The task is to find, among 16 crystals of 5 elements, a crystal whose volume per atom is 16.1 Å³ within 0.8 Å³. Calculations with PBEsol in VASP 6.6.1 treat one candidate after another. The mean atomic mass of each candidate is already known and listed below.

| candidate | mean atomic mass (u) |
|---|---|
| Ba2NaCa4LiN2 (Amm2) | 49.29 |
| Zn3Cd2HgTe3Se3 (P31m) | 103.44 |
| ZrHfTiGeO8 (I-4) | 43.18 |
| LaTiAlPbO6 (P4_2/mmc) | 51.70 |
| Ca2Ag3AuSi2S8 (P2) | 57.09 |
| SrCaTaGaO6 (I-4) | 47.44 |
| ZnBe2CdTe2Se2 (Cm) | 76.12 |
| Ti2TaNi2PdGe3 (Amm2) | 79.82 |
| NaLi3VInO6 (P1) | 25.46 |
| ZrHfSiGeO8 (Imm2) | 41.54 |
| HfTiNb4Mn2P4 (Pm) | 69.31 |
| HfSiGeSnO8 (Pmmm) | 43.83 |
| InTlPt10AsP (Pmm2) | 169.71 |
| Ba4Mg2In2Si3Ge (Fmm2) | 82.04 |
| Rb2Ti2Au2PN3 (Fmm2) | 73.36 |
| Cs2ZnSeSO6 (R-3m) | 48.93 |

Within crystals of 5 elements, earlier results link a higher mean atomic mass to a larger volume per atom in most cases. This points the search to the next candidate. First comes Zn3Cd2HgTe3Se3, whose volume per atom is 28.1 Å³. The last value is too high. A lower mean atomic mass points to Cs2ZnSeSO6, at 48.93 u, which gives 16.9 Å³. That settles the search: this crystal is the one wanted.